**Required share of H replaced by F for a given volume per atom of ZrH (P4_2/mmc)**

I want to know at what share of H replaced by F the volume per atom of ZrH (P4_2/mmc) comes to 13.393 Å³, within 0.200 Å³, and I determine this from PBEsol calculations run in VASP 6.6.1. I can run the calculation at 0, 25, 50, 75 and 100 % and at no other setting.

My first setting was 75 %, which gives 15.029 Å³. This is above the target, but one run alone does not show the trend. The second run, at 50 %, gives 14.104 Å³. From the last two runs, a linear estimate points to about 31 %, so I chose 25 % as the nearest available setting. It gives 13.494 Å³. That meets the target within tolerance. I ended the search after three runs.